Sought is the pressure at which Mg2Si (antifluorite) has a minimum direct gap of 1.84 eV, within 0.02 eV. Calculations with PBE in SIESTA are used. Only 0, 1.5, 3 and 4.5 GPa are supported as settings for new runs.

The first run, at 3 GPa, gives 2.10 eV. Since the result is too high and one run does not show the direction, 4.5 GPa is tried next. The result is 2.19 eV.

A linear estimate from the last two runs puts the target near −1.3 GPa. At 0 GPa, the closest setting available, 1.85 eV is obtained. Since the target is reached within the tolerance, the search is complete.

For reference, the runs are tabulated below in the order of execution.

| pressure (GPa) | minimum direct gap (eV) |
|---|---|
| 3 | 2.10 |
| 4.5 | 2.19 |
| 0 | 1.85 |